Using GPAW with r2SCAN, the effective electron mass was computed candidate by candidate to find which of 16 crystals that contain magnesium comes to 0.15 mₑ within 0.01 mₑ.

The band gap of each candidate, known from earlier calculations, is listed in the following table.

```json
[
  {"candidate": "MgZrO3", "structure": "cubic perovskite", "band gap (eV)": 1.50},
  {"candidate": "MgS", "structure": "wurtzite", "band gap (eV)": 4.14},
  {"candidate": "MgZn3Cl8", "structure": "Immm", "band gap (eV)": 3.70},
  {"candidate": "MgCdHg2SeS3", "structure": "Pm", "band gap (eV)": 0.73},
  {"candidate": "Mg2HfTiO6", "structure": "Fm-3m", "band gap (eV)": 2.00},
  {"candidate": "MgZn3Cd4O8", "structure": "Pm", "band gap (eV)": 0.67},
  {"candidate": "Mg2SiSnO6", "structure": "Cm", "band gap (eV)": 2.95},
  {"candidate": "Mg4TeSeS2", "structure": "Cm", "band gap (eV)": 2.58},
  {"candidate": "Y2MgO4", "structure": "I4/mmm", "band gap (eV)": 3.61},
  {"candidate": "Mg3Cd3Te5Se", "structure": "P3m1", "band gap (eV)": 1.20},
  {"candidate": "Mg3Zn5Te8", "structure": "Pm", "band gap (eV)": 2.08},
  {"candidate": "Na4MgZnSi2O8", "structure": "P1", "band gap (eV)": 4.14},
  {"candidate": "Mg2PCl", "structure": "P-6m2", "band gap (eV)": 1.72},
  {"candidate": "MgCdSi2As2P2", "structure": "P-4", "band gap (eV)": 1.66},
  {"candidate": "Mg3Zn3Cd2O8", "structure": "Cm", "band gap (eV)": 1.05},
  {"candidate": "Mg2TeS", "structure": "P4/mmm", "band gap (eV)": 1.56}
]
```

Since, for crystals that contain magnesium, a larger band gap has mostly been found together with a larger effective electron mass, this trend served as a guide for the choice.

Calculation starts with Mg2SiSnO6, which gives 0.45 mₑ. The value lies above the target. The search therefore moves to MgZn3Cd4O8, whose band gap of 0.67 eV is smaller, and obtains 0.15 mₑ. Because this result lies within the tolerance, this crystal is the one sought, identified after two runs.